### Finding the biaxial strain in the (001) plane at which CdS (zinc blende) reaches a set minimum direct gap

Target for CdS (zinc blende): a minimum direct gap of 0.878 eV, within 0.008 eV. I vary the biaxial strain in the (001) plane and calculate each setting with PBE in VASP. The settings available to me are 0, +1, +2 and +3 %, and no others.

Starting point: 0 %, giving 1.037 eV.

Result of the first run too high, and that run used the extreme setting at its end of the range. So I can only move one way. +1 % gives 0.979 eV.

The linear estimate from the last two runs is about +2.7 %. Nearest setting available: +3 %. Result: 0.873 eV.

That is inside the tolerance, and I need no further runs.